**Locating a crystal with a given linear thermal expansion coefficient at 300 K among crystals with the half-Heusler structure**

In this exercise, the linear thermal expansion coefficient at 300 K of 11 crystals with the half-Heusler structure is calculated one candidate at a time, using PET-OMAD-S in UPET, until one comes within 0.4 ×10⁻⁶/K of 14.3 ×10⁻⁶/K. For each candidate the shear modulus is known from earlier work, and the values are shown below.

\begin{tabular}{lr}
\hline
candidate & shear modulus (GPa) \\
\hline
MgAgSn & 18.5 \\
TiNiSn & 68.5 \\
HfNiSn & 70.1 \\
MgAuSn & 30.8 \\
MgAgSb & 15.2 \\
LiZnP & 54.1 \\
MgNiAs & 43.1 \\
MgCuSb & 36.8 \\
HfPdSi & 53.7 \\
MgNiSb & 47.5 \\
ZrNiSn & 69.5 \\
\hline
\end{tabular}

For crystals with the half-Heusler structure, previous calculations suggest that as the shear modulus rises, the linear thermal expansion coefficient at 300 K tends to fall. We choose the next candidate on that basis. We start with MgAgSb. Its linear thermal expansion coefficient at 300 K is calculated to be 20.0 ×10⁻⁶/K. Since the value is too high, we try MgNiAs, whose shear modulus is higher at 43.1 GPa. The result is 14.5 ×10⁻⁶/K. As this falls within the tolerance, the search ends with this crystal, after two runs in total.